For AlBN2 (R3m), we look for the biaxial strain in the (0001) plane at which the volume per atom comes to 8.336 Å³ within 0.020 Å³. All runs use optB88-vdW and are done in CP2K. Runs can be done at -1.6, -0.8, 0, +0.8 and +1.6 %, but not at any setting in between or beyond.

Our starting point is −0.8 %, which gives 8.211 Å³.

The current result is too low. Given that stretching a crystal usually gives it more volume, the setting 0 % is the sensible next step, and it yields 8.326 Å³.

This lies within the tolerance, and we stop here after two runs.